Which share of N replaced by C yields the wanted lattice parameter c in YAl2InN4 (P-42m)

At what share of N replaced by C does the lattice parameter c of YAl2InN4 (P-42m) reach 4.903 Å, within 0.002 Å? Calculations with PBEsol in the unnamed plane-wave code answer this. The available settings are 0, 6.25, 12.5 and 25 %. No others can be computed.

We start at 12.5 % and get 4.878 Å.

The value is too low, and one point gives no direction. A second run at 0 % gives 4.863 Å.

The last step went the wrong way. So we try 25 %, on the other side, and get 4.902 Å.

The target is 4.903 Å, and this result lies within the tolerance. We stop here.

Below is every run so far, listed in order of execution.

| share replaced (%) | c (Å) |
|---|---|
| 12.5 | 4.878 |
| 0 | 4.863 |
| 25 | 4.902 |